We look for the share of C replaced by P at which C (sheet) has a distance to the site's neighbours of 1.5582 Å, within 0.0600 Å, and run CHGNet 0.3.0 calculations in the chgnet package to find it. For this question, the data set offers runs at 0, 1.39, 2.08 and 3.12 % and nowhere else.

A first run at 2.08 % returns 1.7296 Å. That is too high, and one run does not show which way to go, so a second run follows at 1.39 %. It gives 1.7293 Å. We keep the direction and extend the step to 0 %, which returns 1.4248 Å. No setting meets the target. The results at 0 % and 1.39 %, two neighbouring settings, bracket 1.5582 Å, but neither lies within the tolerance. The closest is 0 %, with 1.4248 Å, and a straight line between the two results reaches the target at about 0.61 %.

The following table records all runs from this section in the order they ran.

```
share replaced (%)	mean distance to neighbours (Å)
2.08	1.7296
1.39	1.7293
0	1.4248
```